This entry searches for the biaxial strain in the (100) plane at which the minimum direct gap of Ta2O5 (Cmmm) is 2.88 eV, allowing 0.01 eV. optB88-vdW calculations in CP2K 2026.2 supply the values. For reference, the settings that can be run are -1, 0, +1 and +2 %. Values in between cannot be computed directly.

At 0 % the result is 2.95 eV. This is above the target. To see how the value responds, I run at -1 % as well and get 3.00 eV. A straight line through the last two runs reaches the target at about +1.4 %. The nearest available setting is +1 %, which gives 2.88 eV. The result is within the tolerance, so no further runs are needed. The search took three runs in total.